For PbSe (rock salt), we search for the shear strain between [001] and [110] that brings the band gap to 1.075 eV within 0.020 eV. Each run is an mTASK calculation in VASP 6.6.1. All structures used here were first relaxed with HSE06. For this question the available settings are 0, +1.8, +3.6 and +5.4 %. Intermediate values cannot be run.

A first run at 0 % yields 1.478 eV. Because the first run already sat at the end of the range and came out too high, every remaining setting lies on one side of it. We therefore continued with +3.6 % and obtained 1.204 eV. From the last two runs, a linear estimate gives about +5.3 %. At +5.4 %, the nearest available setting, the result is 1.062 eV. Since this is within the tolerance, we stop here.